The target is a maximum atomic spin moment of 1.01 μB, within 0.04 μB, among 8 films with (100) faces that contain platinum. Each candidate is calculated separately with PBE in FLEUR MaX-R8.1. Earlier calculations give the density of states near the Fermi level of each candidate:

| candidate | crystal structure | film | DOS within 0.2 eV of the Fermi level (states/eV per atom) |
|---|---|---|---|
| CoPdPt2(100) | – | 9 Å, Co at the surface | 1.496 |
| Pd2Pt2Ru(100) | – | 8 Å, Ru at the surface | 1.545 |
| CoNi3PdPt(100) | – | 13 Å, Pd at the surface | 1.387 |
| CoNi3Pt2(100) | – | 13 Å, Pt at the surface | 1.386 |
| AlCoNi3Pt(100) | – | 13 Å, Al at the surface | 1.139 |
| NiPdPt2(100) | – | 9 Å, Ni at the surface | 1.814 |
| NiPt(100) | C2/m | 17.4 Å | 1.548 |
| CoNi3PtRu(100) | – | 13 Å, Ru at the surface | 1.394 |

Among films with (100) faces that contain platinum, a higher density of states near the Fermi level mostly goes with lower values of maximum atomic spin moment, according to earlier results. The search uses this.

The first candidate is AlCoNi3Pt(100), with a maximum atomic spin moment of 1.86 μB. The value is too high, so CoNi3PdPt(100) is tried next for its higher density of states near the Fermi level of 1.387 states/eV per atom. It gives 2.00 μB. CoNi3PdPt(100) does not follow the rule of thumb: its result is further from the target. Other factors besides the density of states near the Fermi level play a part, and the search continues. To lower the result, we choose NiPdPt2(100), whose density of states near the Fermi level of 1.814 states/eV per atom is higher. The calculation gives 1.00 μB. That meets the target of 1.01 μB, and the search stops after three runs.